Calculations with HSE06@PBE in GPAW, one candidate at a time, should find which of 11 films with (100) faces that contain germanium has an ionisation energy of 4.8 eV within 0.2 eV. We use crystal structures that PBE relaxed beforehand.

Earlier calculations provide the following values of the band gap for the candidates.

```
candidate	crystal structure	film	band gap (eV)
Si4GeSn(100)	Imm2	4.0 Å, H-capped	2.26
Si2Ge(100)	C2/m	17.7 Å, H-capped	1.37
Si3Ge2(100)	C2/m	5.7 Å, H-capped	2.30
Si3GeO8(100)	Cmmm	9.1 Å	4.83
GeO2(100)	rutile	6.7 Å	3.80
SiGeO4(100)	Cmmm	15.3 Å	4.40
Sr3Cd3Ge3Te8Se4(100)	–	13 Å, Se at the surface	1.26
Si4Ge(100)	C2/m	11.3 Å, H-capped	1.77
MgGeN2(100)	Pna2_1	5.6 Å	2.61
SrCdGeTe4(100)	–	13 Å, Te at the surface	1.11
SiGeN2O(100)	P2_1	14.5 Å	4.26
```

Earlier results for films with (100) faces that contain germanium show that those with a larger band gap mostly have a higher ionisation energy, and this guides the choice of the next candidate.

1. The search starts with SiGeN2O(100), whose ionisation energy comes out as 7.8 eV.
2. A smaller band gap should bring the value down, so we try Si3Ge2(100) (2.30 eV) and find 5.3 eV.
3. Joining the last two results by a straight line, we expect the target at a band gap of about 1.91 eV. Si4Ge(100), at 1.77 eV, lies nearest and gives 5.1 eV.
4. This is too high, so the next candidate has a smaller band gap: Si2Ge(100), with 1.37 eV. It gives 4.8 eV.

This crystal is therefore the one the search looks for.